**In search of the right biaxial strain in the (001) plane: the volume per atom of AuTe2I (Pmma)**

At which biaxial strain in the (001) plane does the volume per atom of AuTe2I (Pmma) reach 32.581 Å³, within 0.090 Å³? Calculations with PET-OMat-S in UPET are used to answer this question. Within this study, a crystal can be computed at -2.4, -1.2, 0, +1.2 and +2.4 % only.

A first calculation at 0 % yields 32.221 Å³. It is well established that stretching a crystal usually gives it more volume. As the current result was too low, the setting +1.2 % was the sensible next choice, and it returned 32.620 Å³. With this result inside the tolerance, the search is complete after two runs. Between the runs, the value should pass through exactly 32.581 Å³ at approximately +1.08 %.